At which biaxial strain in its plane does the film height of Ge2P2Te (single layer) come to 7.64 Å, within 0.01 Å? The search answers this with LDA calculations in SIESTA 5.4.2. Calculations are available only at -2.4, -1.2, 0, +1.2 and +2.4 %.

The starting point is 0 %. There the value is 7.70 Å. The result is too high. A single run cannot show the direction. The next run is at +1.2 %, and it gives 7.66 Å. The change was in the right direction but too small. So the search moves on to +2.4 %. The value there is 7.63 Å. This is within the tolerance. The search ends here. An exact value of 7.64 Å corresponds to about +2.00 %, by interpolation between the runs.